On the minimum direct gap of crystals of three elements and the search for a target value

Among 12 crystals of three elements, we seek one with a minimum direct gap of 2.20 eV within 0.10 eV. The minimum direct gap is calculated for one candidate at a time with PBEsol in Quantum ESPRESSO. The geometries used here were obtained from an earlier relaxation with LDA.

The following table gives the known mean atomic mass for all candidates.

| candidate | structure | mean atomic mass (u) |
|---|---|---|
| GaCuSe2 | I-42d | 73 |
| MgGeN2 | Pna2_1 | 31 |
| InTlSe2 | I4/mcm | 119 |
| ZnCd3S4 | P-43m | 66 |
| Al2InSb3 | I-4m2 | 89 |
| Al3AsP2 | Imm2 | 36 |
| LaAlO3 | R-3c | 43 |
| ScIn5N6 | P31m | 59 |
| BaTiO3 | P4mm | 47 |
| AlInO3 | R3c | 38 |
| LiNbO3 | R3c | 30 |
| Ga3AsP2 | Imm2 | 58 |

As earlier results for crystals of three elements show, candidates whose mean atomic mass is higher usually have a minimum direct gap that is smaller. The search is steered by this trend.

For the first candidate, GaCuSe2, the calculation yields 0.23 eV.

With the result too low, MgGeN2 is selected for its lower mean atomic mass (31 u). Its calculated value is 2.95 eV.

From a straight line through the last two results, a mean atomic mass of about 43 u is expected to meet the target. The remaining candidate nearest to this is LaAlO3, at 43 u, giving 3.93 eV.

For LaAlO3, the value departed from the target against expectation, so the mean atomic mass alone does not determine the outcome. The search proceeds nonetheless. With the result too high, ZnCd3S4 is selected for its higher mean atomic mass (66 u). Its calculated value is 1.25 eV.

Drawing a straight line through the last two points, the target corresponds to a mean atomic mass near 58 u. Of those left, Ga3AsP2 is closest at 58 u, and its result is 1.49 eV.

The result being too low, the search proceeds to BaTiO3, whose mean atomic mass of 47 u is lower. It returns 2.13 eV.

This identifies the crystal sought, and no further candidates need to be examined.